At what strain along [100] under uniaxial stress does Zn5Ni4Pt (C2/m) reach a volume per atom of 12.57 Å³, to within 0.01 Å³? I run PET-OMat-S calculations in UPET to answer that. The available runs cover -3, -1.5, 0, +1.5 and +3 %, with nothing in between.

Starting at 0 %, I get a value of 12.62 Å³. At this point the result is too high, and stretching a crystal usually gives it more volume. That points to -1.5 %, and the run there gives 12.57 Å³. That result is close enough to 12.57 Å³, and the search ends after two runs.